Which of the crystals that contain tin meets a target band gap

Calculations with LAK in VASP search 16 crystals that contain tin for a band gap of 2.96 eV, within 0.10 eV, one candidate at a time. A prior relaxation with PBEsol supplies the crystal structures for these calculations. The table below lists the mean atomic mass of each candidate, which is already known.

| candidate | structure | mean atomic mass (u) |
|---|---|---|
| SnPbAs2 | I-42d | 118.94 |
| Ca2TiSnO6 | P4/mmm | 34.27 |
| NbGeSnC | P3m1 | 74.06 |
| Hg2SnTeSe2 | Imm2 | 134.24 |
| SrLiSn | P6_3/mmc | 71.09 |
| Mg4SiGeSn2N8 | P1 | 34.21 |
| Cs2GeSnI6 | R3m | 121.86 |
| TiSn3O8 | C2/m | 44.33 |
| Cs2SnPbCl6 | P4/mmm | 80.44 |
| Co3Sn2S2 | R-3m | 68.33 |
| TiSnO4 | P2_1/c | 38.43 |
| CdSnO2 | P4/mmm | 65.78 |
| Sr2TiSnO6 | Pmm2 | 43.78 |
| Sn2SeS | R-3m | 87.11 |
| Ge3Sn | Fm-3m | 84.15 |
| SnPb4Se5 | R-3m | 134.24 |

The search draws on a trend among crystals that contain tin: in earlier results, those with a higher mean atomic mass mostly show a smaller band gap. We begin with Co3Sn2S2 and obtain 0.00 eV. To raise the result, the next candidate is Mg4SiGeSn2N8, whose mean atomic mass of 34.21 u is lower. It gives 3.01 eV. This crystal is the one the search looks for, so the search ends.